**Finding the share of Ge replaced by Sn for a set lattice parameter a in GeC (R-3m)**

The task is to find the share of Ge replaced by Sn that brings the lattice parameter a of GeC (R-3m) to 3.356 Å, within 0.020 Å. Each run uses PBE in GPAW. Runs are possible at 0, 25, 50, 75 and 100 % only.

Starting at 100 %, the calculation gives 3.571 Å.

The first result, from a setting at the end of the range, lies above the target. The remaining settings all lie on one side, and the search picks 50 % from them. This run returns 3.418 Å.

The last two runs, joined by a straight line, point to about 30 %. The search takes 25 %, the nearest available, and obtains 3.342 Å.

This result is close enough to 3.356 Å, and the search ends after three runs.